Strain along [111] under uniaxial stress as a route to a target density in GePb (zinc blende)

At what strain along [111] under uniaxial stress does the density of GePb (zinc blende) reach 7.289 g/cm³ within 0.007 g/cm³? Runs with PBEsol in VASP 6.6.1 settle this. Calculations are available only at -1.6, -0.8, 0, +0.8 and +1.6 %, so the answer must be chosen from these settings.

At 0 %, the starting point, the result is 7.361 g/cm³. Because stretching a crystal usually lowers its density, a value that is too high calls for a move to +0.8 %. That setting gives 7.326 g/cm³. A linear estimate places the target at about +1.65 %. At +1.6 %, the nearest available setting, the result is 7.293 g/cm³. With this result inside the tolerance, the search stops.